Our goal was a lattice parameter b of 4.436 Å, within 0.010 Å, for Zr4HfN5 (Immm). The question was which share of Zr replaced by Ti gave this, and we found out by calculation with RPBE in SIESTA 5.4.2. We could only run calculations at 0, 25, 50, 75 and 100 %, so we limited the search to these settings.

We began with a run at 25 %, which gave 4.563 Å. Too high. One run did not tell us the direction, so we made a second one at 50 % and got 4.501 Å.

A straight line through the last two runs reached the target at about 76 %. The nearest setting available was 75 %, which gave 4.434 Å. That was close enough, and the search ended here.